Tuning the minimum direct gap of Bi3SbTe6 (R3m) through the biaxial strain in the (001) plane

At which biaxial strain in the (001) plane does the minimum direct gap of Bi3SbTe6 (R3m) come to 0.167 eV, within 0.004 eV? Calculations with PBE+D3 in SIESTA answer this. These calculations start from structures that had already been relaxed with PBE+D3(BJ). No values are stored for settings other than -1, -0.5, 0 and +0.5 %.

First, at 0 %: 0.194 eV. At this point the value is too high. To find out which way to go, a run at +0.5 % is added, and it gives 0.168 eV. Since this lies within the tolerance of the target, no further runs are needed.